Using VASP with HSE06, the search determines the biaxial strain in its plane at which the band gap of Bi2Sb4Te6Se3 (single layer) equals 0.97 eV, within a tolerance of 0.02 eV. Before these calculations, the crystal structures had been relaxed with a different method, PBE. No runs can be made between the listed settings, which are 0, +1, +2 and +4 %.

The first run, at +2 %, gives 0.87 eV. Because the result is too low and one run cannot tell which way to go, 0 % is tried as a second setting, giving 1.08 eV. Drawing a straight line through the two most recent results puts the target near +1.0 %, so the next run uses the closest available setting, +1 %, and obtains 0.98 eV. The result is within the tolerance, so the workflow accepts it and stops the search.